### MgGeN2 (Pna2_1): finding the share of Ge replaced by Si that gives the wanted density

Which share of Ge replaced by Si brings the density of MgGeN2 (Pna2_1) to 3.579 g/cm³, give or take 0.060 g/cm³? The calculations below, done with PET-OMat-S in UPET 0.3.1, settle it. Keep in mind that calculations could only be done for 0, 25, 50, 75 and 100 %.

Starting at 25 %, the result is 4.016 g/cm³. That is too high, and one run doesn't show which way to go, so the second run is at 0 %. It gives 4.292 g/cm³.

Linearly, the last two runs point to about 65 %. I used 75 %, the nearest setting, and got 3.409 g/cm³. From a linear estimate through the last two runs, the target should be near 61 %. The closest available setting, 50 %, gives 3.721 g/cm³. Since 50 % and 75 % are adjacent settings and their results straddle 3.579 g/cm³ without either landing within tolerance, there is nothing more to try. The nearest is 50 %, giving 3.721 g/cm³. Drawing a straight line between the two gives about 61 %.